At which pressure does the volume per atom of Sr2AlBiO6 (Fm-3m) come to 12.858 Å³, within 0.040 Å³? We settle this by calculations with MACE-MPA-0 in MACE 0.3.16. Calculations are available only at the following settings: 0, 3, 6 and 9 GPa.

We begin at 9 GPa and obtain 12.391 Å³.

The value so far is too low. Since pressure lowers the volume per atom, the next setting to try is 6 GPa, which gives 12.618 Å³.

Following a straight line through the previous two results leads to about 2.8 GPa, so the next run is at 3 GPa. It gives 12.872 Å³.

This is within the tolerance, so the search ends here after three runs.